At which strain along [100] under uniaxial stress does the volume per atom of BaTiO3 (P4mm) come to 12.626 Å³, within 0.007 Å³? Calculations with PBEsol in the unnamed code answer this. Only the settings -2, -1, 0, +1 and +2 % are available for this search.

Starting at 0 %, the calculation gives 12.655 Å³. The current value is too high. It is known that stretching a crystal usually gives it more volume. This points the search to -2 %, and the run there gives 12.603 Å³. The last two runs, joined by a straight line, point to about -1.1 %. The search takes -1 %, the nearest available, and obtains 12.623 Å³. This meets the target of 12.626 Å³ within the tolerance, so no further run follows.

The table that follows collects the runs described above in chronological order.

```
strain (%)  volume per atom (Å³)
0                         12.655
-2                        12.603
-1                        12.623
```